**Target density of CdS (zinc blende): determination of the share of S replaced by Se**

The share of S replaced by Se is sought at which CdS (zinc blende) has a density of 5.609 g/cm³ within 0.040 g/cm³. Each run is an LDA calculation in CP2K. Settings other than 0, 25, 50, 75 and 100 % are not available.

At 100 %, the first result is 5.771 g/cm³. With the first run at an extreme setting giving too high a value, the search can continue on one side only. It continues with 75 %, which gives 5.583 g/cm³. The target 5.609 g/cm³ is met within the tolerance, which ends the search after two runs. Interpolation between the runs puts exactly 5.609 g/cm³ at about 78.5 %.